Here we search among 10 crystals of three elements for a crystal with an elastic constant C33 of 399 GPa, give or take 10 GPa. Each candidate is calculated separately with MACE-MPA-0 in MACE 0.3.16. The table below lists the volume per atom of all candidates, taken from calculations done earlier.

```
candidate	structure	volume per atom (Å³)
NbCo6W	P-6m2	11.9
Y2ScN3	P-3m1	13.7
Ge4Te3S	R3m	26.7
Al4AsP3	I-42m	21.3
Ga4InN5	R-3m	10.3
Al2PN	P3m1	15.2
Y2Te2Se	P-6m2	36.6
Ta2NbCo9	P4/mmm	12.2
Cr3Co3Bi2	P-6m2	15.2
Mo2Si3C5	P3m1	11.4
```

A helpful pattern comes from earlier results for crystals of three elements: when the volume per atom is larger, the elastic constant C33 is mostly lower. We use this to decide where to look. A first calculation for Y2Te2Se gives 113 GPa. Since the result is too low, the next candidate should have a smaller volume per atom. Al4AsP3, at 21.3 Å³, gives 129 GPa. To bring the value up toward the target, we pick a crystal with a smaller volume per atom, namely Ga4InN5 with 10.3 Å³. It yields 400 GPa. So this is the crystal we were looking for, with a result close enough to 399 GPa. The search took three runs.